## Selecting from crystals with the zinc-blende structure by mean nearest-neighbour distance

Question: which of 12 crystals with the zinc-blende structure has a mean nearest-neighbour distance of 2.289 Å, within 0.040 Å? The mean nearest-neighbour distance is calculated one candidate at a time with SevenNet-0+D3(BJ) in SevenNet. Each candidate's mean atomic mass is known in advance, as follows:

| candidate | mean atomic mass (u) |
|---|---|
| AlSb | 74 |
| CuCl | 49 |
| AuI | 162 |
| HgO | 108 |
| SiC | 20 |
| AgI | 117 |
| MgS | 28 |
| BeO | 13 |
| BeTe | 68 |
| CdO | 64 |
| GaAs | 72 |
| ZnO | 41 |

In earlier results for crystals with the zinc-blende structure, mean atomic mass and mean nearest-neighbour distance mostly rise together: a higher mean atomic mass goes with a larger mean nearest-neighbour distance. The next candidate is chosen on that basis.

Starting with BeO: 1.643 Å.

Too low, so a crystal with a higher mean atomic mass is next: AlSb (mean atomic mass 74 u). It gives 2.666 Å.

Drawing a straight line through the last two results gives about 52 u for the mean atomic mass. Of those left, CuCl (49 u) is nearest: 2.311 Å.

This crystal is the one that was looked for, and the search ends.